My goal was a lattice parameter c of 14.77 Å for AlS (P6_3/mmc), within 0.05 Å, by adjusting the pressure. I did the calculations in VASP at the rVV10 level. I can't choose the setting freely. The runs can be done at 0, 1.5, 3 and 6 GPa and at no other values.

My first run, at 0 GPa, gave 15.73 Å. The last result was too high, and since pressure usually shortens the lattice parameters, 1.5 GPa was the sensible next setting. That run gave 15.34 Å.

A linear estimate from the two latest runs gives about 3.7 GPa. The nearest available setting is 3 GPa, and there the result was 15.08 Å. The last two runs, joined by a straight line, point to about 4.8 GPa. I went with 6 GPa, the closest I could do, which gave 14.74 Å. Close enough to the target, so I stopped here.